# Matching a wanted effective hole mass across crystals of four elements

Calculations with TPSS in VASP, one candidate at a time, look for an effective hole mass of 0.69 mₑ within 0.07 mₑ among 14 crystals of four elements. Crystal structures relaxed with PBEsol before these calculations.

Below are the band gaps of all candidates, as calculated earlier.

\begin{tabular}{lrr}
\hline
candidate & structure & band gap (eV) \\
\hline
Ga5SbAs2P2 & I-4m2 & 0.66 \\
TiSnPb2O6 & P4mm & 1.73 \\
AlGa2In2P5 & Imm2 & 1.43 \\
Al2Ga2InP5 & Pm & 1.40 \\
BaNi2As2O8 & R-3 & 2.11 \\
Sc2AlBiO6 & P-6m2 & 1.88 \\
Cd10Te8SeS & Pm & 0.60 \\
VTl3Se3S & R3m & 1.48 \\
BePbSeS & P3m1 & 0.46 \\
AlGaSbP & Pmm2 & 0.38 \\
Ti2GeSnO8 & Cmm2 & 1.76 \\
LiNb2HO6 & R3 & 3.03 \\
Ca2TiGeN4 & I-4 & 3.00 \\
Mg3Cd2Te2Se3 & R3m & 0.78 \\
\hline
\end{tabular}

Previous results for crystals of four elements mostly pair a larger band gap with a larger effective hole mass, and candidates are chosen accordingly.

1. The first candidate, Mg3Cd2Te2Se3, gives 0.35 mₑ.
2. Since the target is undershot, the next candidate is Al2Ga2InP5, whose band gap is larger at 1.40 eV, and it returns 0.29 mₑ.
3. For Al2Ga2InP5 the value went the wrong way, so band gap is not the only factor. Continuing. Since the result falls short, the next pick has a larger band gap: TiSnPb2O6 at 1.73 eV, yielding 0.65 mₑ.

This crystal is the one looked for, and the search ends here.